At which biaxial strain in the (100) plane does the Fermi velocity of ZrTiN2 (P4/mmm) reach 6.896 ×10⁵ m/s, within 0.020 ×10⁵ m/s? This was determined by vdW-DF2 calculations in SIESTA 5.4.2. The geometries were taken from an earlier relaxation performed with PBEsol. Results can be obtained at 0, +0.75, +1.5 and +2.25 %, but not at intermediate or further settings.

The search begins at 0 %, where the result is 7.007 ×10⁵ m/s.
The value from the first run, taken at an end of the range, was too high. Since the search cannot go further in that direction, it proceeds to +1.5 %, where the value is 6.793 ×10⁵ m/s.
A straight line through the last two runs reaches the target at about +0.78 %. The nearest available setting, +0.75 %, gives 6.908 ×10⁵ m/s.
This agrees with the target of 6.896 ×10⁵ m/s within the tolerance, and the search ends after three runs.